I go through 11 crystals that contain indium one by one, calculating the minimum direct gap with GAM in VASP, until one is within 0.080 eV of 1.676 eV.

I collect the formation energy of each candidate from earlier calculations in the table below.

| candidate | structure | formation energy (eV/atom) |
|---|---|---|
| In2CuAgS4 | I-4 | −0.371 |
| AlIn4P5 | I-4m2 | −0.050 |
| Na2InH4ClO4 | P4/nmm | −1.285 |
| LiIn2AgS4 | I-4 | −0.599 |
| Y3Sc2InN6 | P-3m1 | −0.829 |
| GaIn6P7 | R3 | −0.113 |
| Na2InH4BrO4 | P4/nmm | −1.260 |
| Na2InH4O4F | P4/nmm | −1.394 |
| Na2InH4IO4 | P4/nmm | −1.211 |
| Sc2Al3InN6 | P-3m1 | −0.392 |
| Sc2Ga3InN6 | P-3m1 | −0.134 |

In earlier results for crystals that contain indium, formation energies and minimum direct gaps mostly move in opposite directions, a higher formation energy with a smaller minimum direct gap. That guides which candidate I try. I start with Na2InH4O4F: 3.126 eV. The result is too high. Next is LiIn2AgS4, with a formation energy of −0.599 eV/atom, which is higher. It gives 1.684 eV. That is the one. I stop here.